The aim is to find the pressure at which HC2 (P2_1/c) has a band gap of 2.048 eV (tolerance 0.010 eV). Calculations were run with rVV10 in the unnamed plane-wave code. The available settings are limited to 0, 1, 2 and 3 GPa.

Starting at 0 GPa, the value obtained is 2.278 eV. The first run used a setting at one end of the available range, and its value was too high. Only settings on one side therefore remain, and the next is 1 GPa, which gives 2.149 eV. From a linear estimate the target should lie at roughly 1.8 GPa. The run is made at 2 GPa, the closest available setting, and returns 2.095 eV. A straight line through the last two runs reaches the target at about 2.9 GPa. The nearest available setting is 3 GPa, which gives 2.048 eV. That lies close enough to 2.048 eV, and the search stops after four runs.